**Tuning the volume per atom of Ni3Au3Sn2 (R-3m) by biaxial strain in the (11-20) plane**

At which biaxial strain in the (11-20) plane does the volume per atom of Ni3Au3Sn2 (R-3m) reach 16.07 Å³, within 0.01 Å³? This was determined by r2SCAN calculations in the unnamed code. Results can be obtained at -1.5, -0.75, 0, +0.75 and +1.5 %, but not at intermediate or further settings.

The value obtained at +1.5 %, the starting point, is 16.34 Å³.

The result up to this point is too high. Given that stretching a crystal usually gives it more volume, the setting 0 % is taken next, and it gives 16.22 Å³.

From a linear estimate based on the last two runs, about -1.87 % is expected to give the target. The calculation is therefore run at -1.5 % and returns 16.07 Å³.

As this lies within the tolerance around the target value, 16.07 Å³, the search stops here after three runs.

The following table gives all runs described above, in the order in which they were made.

<table>
<tr><th>strain (%)</th><th>volume per atom (Å³)</th></tr>
<tr><td>1.5</td><td>16.34</td></tr>
<tr><td>0</td><td>16.22</td></tr>
<tr><td>-1.5</td><td>16.07</td></tr>
</table>